Search for the strain along [100] under uniaxial stress that brings the minimum direct gap of Ge3SnSe4 (Pm) to 1.09 eV, within 0.01 eV, using r2SCAN calculations in VASP. Geometries: taken from a prior relaxation with rev-vdW-DF2. Possible settings for the runs: -2, -1, 0, +1 and +2 % only.

Run 1, at 0 %, gives 1.05 eV. Result below target, direction not yet known. A further run at +2 % gives 1.13 eV. A straight line through the last two runs reaches the target at about +1.0 %. Nearest available setting is +1 %, which gives 1.09 eV. Inside the tolerance, so search finished. Total: three runs.

For reference, the full list of runs, in the sequence they were done:

| strain (%) | minimum direct gap (eV) |
|---|---|
| 0 | 1.05 |
| 2 | 1.13 |
| 1 | 1.09 |